## Finding the share of In replaced by Ga that gives In4SbAs2P (Pmm2) a chosen density

At what share of In replaced by Ga does the density of In4SbAs2P (Pmm2) come to 5.271 g/cm³, give or take 0.010 g/cm³? This search answers the question with PBEsol calculations run in VASP. Runs are available at 0, 25, 50, 75 and 100 % and at no other settings.

The first run, at 50 %, gives 5.343 g/cm³. The result is higher than wanted. Which way to move is not yet known from one run, so the next calculation is at 75 %. It gives 5.266 g/cm³. With this result inside the tolerance, we stop after two runs.